r2SCAN calculations in VASP are used to find the shear strain between [110] and [001] at which the mean nearest-neighbour distance of Ni3Si (Cu3Au type) equals 2.4407 Å to within 0.0020 Å. Runs are available at 0, +1.2, +2.4 and +3.6 % and at no other settings.

Starting at 0 %, we get a result of 2.4502 Å.

With the first run at a limit of the range and its value too high, the remaining choices all lie on one side. The run at +1.2 % yields 2.4398 Å.

This is within the tolerance, so the search is complete.